Which biaxial strain in the (100) plane gives AlGaIn2O6 (Cm) the mean nearest-neighbour distance we want

At what biaxial strain in the (100) plane does the mean nearest-neighbour distance of AlGaIn2O6 (Cm) come to 1.8714 Å (within 0.0010 Å)? To find out, we ran SevenNet-0 calculations in SevenNet 0.13.0. The available settings are -4.5, -3, -1.5 and 0 %, and no others can be run.

Starting at 0 %, we get 1.8890 Å. Running -1.5 % next gives 1.8798 Å. The choice of side comes from the fact that stretching a crystal usually moves its atoms apart, and the value before it was too high. A linear estimate based on the last two runs lands at about -2.9 %. The run at the nearest setting, -3 %, gives 1.8715 Å. This falls inside the tolerance, so the search is finished.